Tuning the transverse strain of InSb (zinc blende) by strain along [110] under uniaxial stress

At which strain along [110] under uniaxial stress does the transverse strain of InSb (zinc blende) reach -0.29 %, within 0.05 %? Calculations with PBE in VASP answer this. The settings available for runs are -2, -1, +1 and +2 %, and no others.

A run at -1 % comes first. It gives 0.28 %.
The current value is too high. The next setting follows from physics, because a crystal that is stretched in one direction usually shrinks across it. We choose +1 %. It yields -0.27 %.
The result lies within the tolerance. No further runs are needed.